Of 13 crystals of space group Fmm2 that contain sulfur, the one whose density equals 5.097 g/cm³ to within 0.100 g/cm³ is to be identified. Calculations are done singly, with PBEsol using VASP.

The candidates and their known values of the mean atomic mass are listed below.

<table>
<tr><th>candidate</th><th>mean atomic mass (u)</th></tr>
<tr><td>TiZnCu2Se2S2</td><td>58</td></tr>
<tr><td>SnPb3TeSe2S</td><td>132</td></tr>
<tr><td>GaAgHg2Se2S2</td><td>100</td></tr>
<tr><td>FeCu2SnS4</td><td>54</td></tr>
<tr><td>Cu2HgGeTe2S2</td><td>90</td></tr>
<tr><td>Ga2In2Se3S</td><td>80</td></tr>
<tr><td>Ga2Ag2SeS3</td><td>66</td></tr>
<tr><td>Mg2Hg2Se3S</td><td>90</td></tr>
<tr><td>In4Te2SeS</td><td>103</td></tr>
<tr><td>Pb2Se3S</td><td>114</td></tr>
<tr><td>Zn2Cd2Se3S</td><td>78</td></tr>
<tr><td>ZnCu2PbSe2S2</td><td>78</td></tr>
<tr><td>Ag2HgSnTe2S2</td><td>107</td></tr>
</table>

Among crystals of space group Fmm2 that contain sulfur, a higher mean atomic mass has in earlier results mostly gone with a higher density, and the selection is made accordingly.

1. The search began with FeCu2SnS4. Its density came out as 4.691 g/cm³.
2. The value lies below the target. The next calculation was for TiZnCu2Se2S2, which has a higher mean atomic mass (58 u), and the result was 4.839 g/cm³.
3. Too low. Following the rule of thumb, Ga2Ag2SeS3 was chosen next for its higher mean atomic mass of 66 u, and it gave 5.088 g/cm³.

The result matches the target of 5.097 g/cm³, so this is the crystal that was looked for. The search took three runs.